Target: a substitution energy of 0.36 eV, within 0.06 eV, among 10 iodine-doped crystals that contain selenium. Each candidate is calculated in turn with PET-OMat-S in UPET.

Below are the candidates with their distance to the site's neighbours, obtained in earlier calculations.

| candidate | crystal structure | defect | mean distance to neighbours (Å) |
|---|---|---|---|
| Sn2SeS3 | Imm2 | I-doped, cell of 24 atoms | 3.08 |
| GeSeS | – | I-doped, sheet, cell of 36 atoms | 3.05 |
| Cd4Hg2Se5S | P3m1 | I-doped, cell of 36 atoms | 3.08 |
| Bi2Sb2As2Te7Se2 | – | I-doped, sheet, cell of 30 atoms | 3.30 |
| SnPbTeSe | R3m | I-doped, cell of 28 atoms | 3.40 |
| PtGeSe2S2 | – | I-doped, sheet, cell of 36 atoms | 2.86 |
| Cd2TeSe | R3m | I-doped, cell of 28 atoms | 3.14 |
| Cd3Hg3Te4Se2 | Cm | I-doped, cell of 24 atoms | 3.17 |
| YSe | I4/mmm | I-doped, −2.4% biaxial strain in the (001) plane, cell of 32 atoms | 3.00 |
| Mg2SeS | P-4m2 | I-doped, cell of 32 atoms | 2.90 |

Among iodine-doped crystals that contain selenium, a larger distance to the site's neighbours has mostly gone with a lower substitution energy in earlier results, and the search uses this as a guide.

I-doped YSe was calculated first and gives 2.98 eV. Next, I-doped SnPbTeSe, picked for its larger distance to the site's neighbours of 3.40 Å because the last value was too high. It returns −0.09 eV. Drawing a straight line through the last two points places the target near a distance to the site's neighbours of 3.34 Å. I-doped Bi2Sb2As2Te7Se2 (3.30 Å) is nearest among those left and gives 0.11 eV. Linear estimate from the last two results: a distance to the site's neighbours of about 3.17 Å. The closest candidate left is I-doped Cd3Hg3Te4Se2, at 3.17 Å, which yields 0.07 eV. I-doped Cd3Hg3Te4Se2 goes against the rule of thumb, showing that distance to the site's neighbours does not fully determine the result. Further candidates follow. Next, I-doped Cd2TeSe, picked for its smaller distance to the site's neighbours of 3.14 Å because the last value was too low. It returns 0.33 eV. This is the crystal the search was looking for, so it ends here.